## Finding the biaxial strain in the (0001) plane that gives WP (WC type) a chosen minimum optical phonon frequency

Goal: a minimum optical phonon frequency of 358.05 cm⁻¹ for WP (WC type), within 2.00 cm⁻¹, by choosing the biaxial strain in the (0001) plane. Method: PBE, run in CP2K 2026.2. Runs are available only at -3, -1.5, +1.5 and +3 %.

The starting point is +1.5 %. There the value is 375.37 cm⁻¹. This value is too high. One run does not show which way to go. So a second run is made at -3 %, and it gives 404.53 cm⁻¹. The last two runs define a straight line. That line hits the target at roughly +4.2 %. The run at +3 %, the nearest setting, gives 357.52 cm⁻¹. The result is close enough to 358.05 cm⁻¹. The search is complete after three runs.